**Determination of the share of B replaced by Al that gives BP (zinc blende) a specified volume per atom**

For BP (zinc blende), the share of B replaced by Al is sought at which the volume per atom equals 13.583 Å³ within a tolerance of 0.400 Å³. The volume per atom is calculated with LDA using Quantum ESPRESSO 7.5. Calculations are available only at 0, 25, 50, 75 and 100 %.

Initially, a run is made at 0 %. It returns 11.339 Å³. A value that is too low at the very edge of the range leaves only one direction open. Accordingly, 25 % is tried next, with a result of 13.415 Å³. The value is thus close enough to the target of 13.583 Å³, and the search concludes.